### Which biaxial strain in the (100) plane brings ZrHf3N2 (Amm2) to the wanted volume per atom

To find the biaxial strain in the (100) plane at which the volume per atom of ZrHf3N2 (Amm2) comes to 16.021 Å³ (within 0.030 Å³), I did a series of PBE calculations with VASP. The setup allows runs at -1.5, -0.75, 0, +0.75 and +1.5 %, but not at any other setting.

The first run, at 0 %, gave 15.666 Å³. With the current value too low, and given that stretching a crystal usually gives it more volume, the sensible next step was +1.5 %. It produced 16.021 Å³. Since that falls inside the tolerance, no further runs were needed. In total it took two runs.